For Li2BiSbS4 (Pmma), the pressure is to be found at which the lattice parameter a equals 5.479 Å within 0.002 Å. Runs are made with PET-OMAD-S in UPET 0.3.1. Runs are limited to the following settings: 0, 0.5, 1 and 1.5 GPa.

At 0 GPa, a value of 5.523 Å is obtained. A value that is too high has been obtained up to this point. Given that pressure usually shortens the lattice parameters, the next run is made at 1 GPa. The result is 5.494 Å. The last two runs, joined by a straight line, put the target at roughly 1.52 GPa. The run is made at 1.5 GPa, the nearest available setting, and gives 5.480 Å. Agreement with the target within the tolerance is reached, and the search is closed, three runs having been made.